The question for this entry: at which share of Ni replaced by Ti does the mean nearest-neighbour distance of Al3NiPt (P3m1) reach 2.5129 Å, within 0.0090 Å? We answer it with r2SCAN calculations in VASP. Runs are possible only at 0, 33.3, 66.7 and 100 %.

We start at 33.3 % and get 2.4873 Å. That is too low, and a single run does not tell us which way to go, so we make a second run at 100 %. It gives 2.5778 Å. Drawing a straight line through the last two points puts the target near 52 %. So we go to 66.7 %, which gives 2.5320 Å. We stop here with no setting that works. The results for 33.3 % and 66.7 % lie on either side of 2.5129 Å, and these two settings are next to each other, so there is nothing in between to try. Neither is within the tolerance. The closest is 66.7 %, giving 2.5320 Å, and a straight line between the two results crosses the target at about 52 %.